Which of 13 crystals of space group I4mm has a maximum zone-centre phonon frequency without LO shift of 207.26 cm⁻¹, within 30.00 cm⁻¹, is determined by calculating the maximum zone-centre phonon frequency without LO shift of one candidate at a time with PET-OMAD-S in UPET 0.3.1.

The table below lists the volume per atom of each candidate, taken from earlier calculations.

| candidate | volume per atom (Å³) |
|---|---|
| YScBN3 | 11.6 |
| Sc3InBN5 | 10.9 |
| SrMg2AlIn | 26.1 |
| Hf2NbC2N | 11.5 |
| HfTaNbC3 | 11.3 |
| TaVS5 | 30.8 |
| YSc3InN5 | 12.1 |
| ZrTi3Ge2 | 16.8 |
| HgSnPbS3 | 23.3 |
| SrAuGe3 | 21.2 |
| CdSnPbTe3 | 30.5 |
| TaW4Si9Ge | 13.7 |
| AlCu2Ag2 | 14.1 |

Within crystals of space group I4mm, earlier results associate a larger volume per atom mostly with a lower maximum zone-centre phonon frequency without LO shift, which guides the choice.

The search begins with TaW4Si9Ge, which gives 423.54 cm⁻¹.

As the result lies above the target, ZrTi3Ge2 is chosen next for its larger volume per atom of 16.8 Å³. It yields 314.05 cm⁻¹.

A straight line through the last two results places the target at a volume per atom of about 19.8 Å³. Of the remaining candidates, SrAuGe3 comes closest, at 21.2 Å³, and gives 216.47 cm⁻¹.

This meets the target within the tolerance, and the crystal sought is thus identified.